### Finding the thickness of a film with (100) faces that gives SnO2 (rutile) a chosen band gap

The task is to find the thickness of a film with (100) faces at which SnO2 (rutile) has a band gap of 1.491 eV, within 0.020 eV, using LDA in VASP. Relaxation of the structures was done separately, with PBEsol. The choice is limited to 4.8, 7.1, 9.5 and 11.9 Å, since runs are possible only there.

The search starts at 4.8 Å, which gives 1.793 eV.

At the first setting, which lies at one end of those available, the value is too high. It follows that the next candidate is 9.5 Å. This run gives 1.593 eV.

The step was in the right direction but too short. Going on to 11.9 Å gives 1.484 eV.

This is within the tolerance, so the search ends after three runs.